## Finding the thickness of a film with (110) faces that gives ScAg (CsCl type) a wanted work function

Question: at what thickness of a film with (110) faces is the work function of ScAg (CsCl type) equal to 3.570 eV, within 0.005 eV? Method: PBE calculations with CP2K. Keep in mind that runs can be done at 7.2, 9.6, 12 and 14.4 Å and nowhere in between.

At 12 Å, the first result is 3.553 eV. That is too low, and one run does not show which way to go, so we try 9.6 Å. It gives 3.552 eV.

The result moved away from the target. The next run is on the other side, at 14.4 Å, and gives 3.571 eV. This meets the target within the tolerance, and the search ends.